The aim is to find the strain along [100] under uniaxial stress at which the volume per atom of Ti3IrSi4 (Pm) comes to 13.728 Å³, within 0.006 Å³. Calculations with LDA in the unnamed code are used for this. Runs may be made at -2.25, -1.5, -0.75 and 0 %. No other settings are possible.

Starting at 0 %, the result is 13.804 Å³.

As stretching a crystal usually gives it more volume, and the present result is too high, the setting −1.5 % lies on the appropriate side. Its run gives 13.725 Å³. This agrees with the target of 13.728 Å³ within the tolerance. The search stops.